Screening crystals that contain zirconium by volume per atom

The search covers 11 crystals that contain zirconium and looks for a volume per atom of 25.69 Å³ ± 0.40 Å³. Each candidate gets its own PBEsol calculation in GPAW.

For every candidate, the mean atomic mass is known in advance:

| candidate | structure | mean atomic mass (u) |
|---|---|---|
| BaZr2PbO6 | Cm | 62.3 |
| ZrFeH2 | Cmmm | 37.3 |
| Mg2ZrHfO6 | P4/mmm | 41.4 |
| ZrBi | P6_3/mmc | 150.1 |
| BaSrZrNbO6 | F-43m | 50.5 |
| Zr3Ag | Cu3Au type | 95.4 |
| Zr2C | R-3m | 64.8 |
| ZrHfSi2O8 | P422 | 37.8 |
| ZrWGe | Ima2 | 115.9 |
| CaZr2SnO6 | P4/mmm | 43.7 |
| ZrPtSi | Pnma | 104.8 |

Among crystals that contain zirconium, earlier results show that a higher mean atomic mass mostly goes with a larger volume per atom. This guides the choice.

1. The first calculation treats CaZr2SnO6 and yields 13.83 Å³.
2. Since the value is too low, we choose ZrBi, whose mean atomic mass is higher at 150.1 u. Its result is 25.87 Å³.

The value falls within the tolerance, which makes this the crystal the search looks for.